You wanted to know what pressure brings the mean nearest-neighbour distance of B2SbP (P-4m2) to 2.0461 Å, give or take 0.0020 Å. I ran rSCAN calculations in GPAW to find out. The set-up only allows runs at 0, 2, 4, 6 and 8 GPa, so I can't check any intermediate values.

A first calculation at 6 GPa came out at 2.0418 Å. Because pressure usually brings the atoms closer together, a value that is too low tells you which side of the range to search. I therefore went to 2 GPa and got 2.0612 Å. Since the target falls between what 2 GPa and 6 GPa gave, I did a run at 4 GPa, which lies between the two, and got 2.0512 Å. None of the available settings gets within the tolerance. The target of 2.0461 Å sits between the results for 4 GPa and 6 GPa, adjacent settings, and the better of them is 6 GPa with 2.0418 Å. A linear interpolation suggests the target would be reached at about 5.1 GPa.